# Search among crystals that contain nitrogen for a target shear modulus

Of 12 crystals that contain nitrogen, which reaches a shear modulus of 192.7 GPa, within 4.0 GPa? Calculations with optB88-vdW in SIESTA 5.4.2 answer this, one candidate at a time.

The formation energy of each candidate, known from earlier calculations, is listed below.

```
candidate          formation energy (eV/atom)
TiN (rock salt)                         -2.19
Sc2AlInN4 (Cmmm)                        -1.54
ZnGeN2 (R-3m)                           -0.03
La2PN (P4/mmm)                          -1.42
YGaN2 (R-3m)                            -1.16
Y2InN3 (P-3m1)                          -1.48
HfN (rock salt)                         -2.13
Y4PN3 (Pm-3m)                           -1.82
GaN (zinc blende)                       -0.75
ZnSiN2 (R-3m)                           -0.64
ZrN (rock salt)                         -2.19
Y2PN (P4/mmm)                           -1.67
```

Earlier results for crystals that contain nitrogen show that a higher formation energy mostly goes with a lower shear modulus. This guides the choice of candidates.

La2PN is calculated first and gives 54.6 GPa.

The result lies below the target, so TiN is tried next, as its formation energy is lower (-2.19 eV/atom). It gives 191.1 GPa.

The result is within the tolerance. This crystal is the one sought, found after two runs.